Which of 9 crystals of space group P3m1 that contain nitrogen has an elastic constant C11 of 236 GPa, within 9 GPa? The elastic constant C11 is calculated with MACE-MPA-0+D3(BJ) in MACE, one candidate at a time.

The table below collects the volume per atom of the candidates, as found in earlier calculations.

```
candidate	volume per atom (Å³)
Ga2BiN3	13.83
YScInN3	12.77
ScAlInN3	10.73
MgGeN2	12.18
AlGaPN	15.30
ScAl2InN4	12.55
Al2PN	14.83
Al5GaN6	10.60
Ga6As5N	20.96
```

Since earlier results for crystals of space group P3m1 that contain nitrogen show that those with a larger volume per atom mostly have a lower elastic constant C11, the volume per atom of each candidate offered a guide to where its elastic constant C11 would lie. Al5GaN6 is calculated first. Its elastic constant C11 is 362 GPa. With the value too high, a candidate with a larger volume per atom follows. Al2PN, whose volume per atom is 14.83 Å³, gives 172 GPa. The last two results, joined by a straight line, point to a volume per atom of about 13.41 Å³. Running Ga2BiN3 (13.83 Å³), the nearest remaining, gives 236 GPa. The search ends here, as this crystal is the one that was looked for.